Biaxial strain in the (0001) plane required for a target mean nearest-neighbour distance in Al3CuIrMo3 (P3m1)

This search determines the biaxial strain in the (0001) plane that gives Al3CuIrMo3 (P3m1) a mean nearest-neighbour distance of 2.5527 Å within 0.0020 Å. Each run is a PET-MAD-S 1.6 calculation in UPET. No runs can be made at settings other than -2, -1, 0, +1 and +2 %.

The search begins at 0 %, which gives 2.5766 Å. The next run uses -1 % and gives 2.5641 Å. It was chosen because the value so far is too high and stretching a crystal usually moves its atoms apart. A linear estimate based on the last two runs gives roughly -1.9 %. The next run uses -2 %, nearest to that, and yields 2.5521 Å. With this result the target of 2.5527 Å is met within the tolerance, after three runs in total.

Runs described in this section are collected below in the order they were carried out.

| strain (%) | mean nearest-neighbour distance (Å) |
|---|---|
| 0 | 2.5766 |
| -1 | 2.5641 |
| -2 | 2.5521 |